**Search over strain along [111] under uniaxial stress for a wanted band gap of Be2C (antifluorite)**

Calculations with WC in GPAW determine the strain along [111] under uniaxial stress that brings the band gap of Be2C (antifluorite) to 2.20 eV within 0.01 eV. Geometries come from a relaxation with r2SCAN. The available settings are limited to -2.25, -1.5, -0.75 and 0 %.

Run 1 at -1.5 %: 2.17 eV. Too low, direction unknown from one run. Second run at 0 % gives 2.23 eV. A straight line through the last two results points to about -0.75 %. The nearest setting, -0.75 %, gives 2.20 eV. That matches 2.20 eV within tolerance, and the search stops here, after three runs.

The runs described above, in order:

```
strain (%)  band gap (eV)
-1.5                 2.17
0                    2.23
-0.75                2.20
```